The share of Si replaced by Ge is sought at which SnSiO4 (P2) has a formation energy of -1.85 eV/atom within 0.03 eV/atom. Each run is a PBE calculation in the unnamed plane-wave code. The accessible settings are limited to 0, 33.3, 66.7 and 100 %.

Starting at 66.7 % gives -1.64 eV/atom. Too high, with no direction known from one run. A second run at 100 % gives -1.45 eV/atom.

The last two runs, joined by a straight line, reach the target at about 30 %. The run at 33.3 %, the nearest setting, yields -1.84 eV/atom. This meets the target within the tolerance, and no further runs are needed.